Tuning the density of GaAlN2 (R3m) by biaxial strain in the (11-20) plane

Question: at which biaxial strain in the (11-20) plane does the density of GaAlN2 (R3m) reach 4.570 g/cm³, within 0.010 g/cm³? Calculations with PBEsol in the unnamed plane-wave code answer it. The set of possible settings is fixed. It consists of 0, +1, +2 and +3 %.

At 0 %, the first run gives 4.738 g/cm³. Because stretching a crystal usually lowers its density and the current value is too high, the next setting to try is +1 %. This yields 4.669 g/cm³. Draw a straight line through the last two results. It meets the target at roughly +2.4 %. Next run: +2 %, giving 4.599 g/cm³. The value moved toward the target but did not reach it. A run further on, at +3 %, gives 4.529 g/cm³. No setting reaches 4.570 g/cm³ within the tolerance. The two neighbouring settings +2 % and +3 % give results on either side of it. Of these, +2 % is closer, with 4.599 g/cm³. Drawing a straight line between the results gives roughly +2.4 %.